The task is to locate the biaxial strain in the (0001) plane at which TiTaAl2 (P3m1) reaches a strain normal to the plane of −1.23 %, with a tolerance of 0.10 %. Calculations were done with PBE in VASP 6.6.1. Only the following settings can be checked: -2.4, -1.2, +1.2 and +2.4 %.

First, at +1.2 %: −0.63 %.
At this stage the value is too high. Given that a crystal that is stretched in a plane usually gets thinner across it, +2.4 % is the setting to try. It returns −1.26 %.
This lies within tolerance of the target of −1.23 %, and the search ends after two runs.
An exact value of −1.23 % would correspond to roughly +2.34 %, interpolated between runs.